Calculations with r2SCAN in VASP determine the strain along [001] under uniaxial stress at which NbMo5N6 (C2/m) has a transverse strain of 0.765 %, to within 0.070 %. Runs are available only at -3, -1.5, +1.5 and +3 %.

At +1.5 % the result is -0.339 %. The value is too low. Since a crystal that is stretched in one direction usually shrinks across it, the next setting is -3 %, which gives 0.751 %. The result lies within tolerance. Total: two runs.